Finding the strain along [010] under uniaxial stress that gives Al4GaP5 (Imm2) the wanted uniaxial stress

The question is at which strain along [010] under uniaxial stress the uniaxial stress of Al4GaP5 (Imm2) comes to -0.47 GPa, within 0.10 GPa. It is settled by GFN1-xTB calculations run in tblite 0.8.0. Calculations are available at -1, -0.5, +0.5 and +1 % and at no other settings.

At +1 % the result is 0.98 GPa. More stretching needs more tensile stress. With the current value too high, that points to +0.5 %, which gives 0.50 GPa. A linear estimate from the last two runs points to about -0.51 %. The closest available setting, -0.5 %, gives -0.52 GPa. Close enough to -0.47 GPa, and the search stops here.

Full run list, in order:

| strain (%) | uniaxial stress (GPa) |
|---|---|
| 1 | 0.98 |
| 0.5 | 0.50 |
| -0.5 | -0.52 |